The search described below seeks the biaxial strain in the (110) plane at which Ni3Pt (Cu3Au type) has an in-plane stress of -4.0 GPa, within 0.7 GPa, with every run done with MEAM in LAMMPS. Runs are available at -2, -1, +1 and +2 % and at no other settings, which means the setting in question can only be one of these.

At -2 %, the first value obtained is -7.6 GPa.

It is known that more stretching needs more tensile stress. With the current value too low, this pointed the search toward -1 %, and the run there gave -3.7 GPa.

That is close enough to -4.0 GPa to fall within the tolerance, and no further runs were needed.

An interpolation between the runs places the exact value of -4.0 GPa at roughly -1.08 %.